**Which of the crystals of space group Ibam reaches the wanted band gap**

This search goes through 15 crystals of space group Ibam to find a band gap of 0.88 eV, within 0.06 eV. One candidate is calculated at a time, using PBE in the unnamed plane-wave code.

The candidates and their known mean atomic masses are as follows.

| candidate | mean atomic mass (u) |
|---|---|
| Lu2Fe3Si5 | 65.8 |
| K2NaGaAs2 | 53.5 |
| NaAlHg2As2 | 100.2 |
| Cs2MnS2 | 77.0 |
| K2NaAlP2 | 31.7 |
| Lu2Ru3Si5 | 79.4 |
| K2TiAs2 | 55.2 |
| Lu2Co3Si5 | 66.7 |
| ZnSiO3 | 28.3 |
| K2PbAs2 | 87.0 |
| LiAg3O2 | 60.4 |
| Rb2MnS2 | 58.0 |
| K2NaAlAs2 | 46.3 |
| Lu2Ni3Si5 | 66.6 |
| K2MnS2 | 39.5 |

Previous results for crystals of space group Ibam suggest a link: a higher mean atomic mass mostly comes with a smaller band gap. The choice of candidates follows this.

For a start, Lu2Ni3Si5 is taken. Its band gap is 0.00 eV.

Since the value is too low, K2NaAlAs2 is chosen next for its lower mean atomic mass, 46.3 u. It gives 1.02 eV.

By a linear estimate from the last two results, the target lies near a mean atomic mass of 49.1 u. The closest candidate left is K2NaGaAs2 (53.5 u). It gives 0.80 eV.

The search ends without a match. Based on the results so far and the rule that guided the search, the wanted crystal should have a mean atomic mass between 46.3 u and 53.5 u. None of the untried candidates falls in that range. The closest result was that of K2NaGaAs2, at 0.80 eV.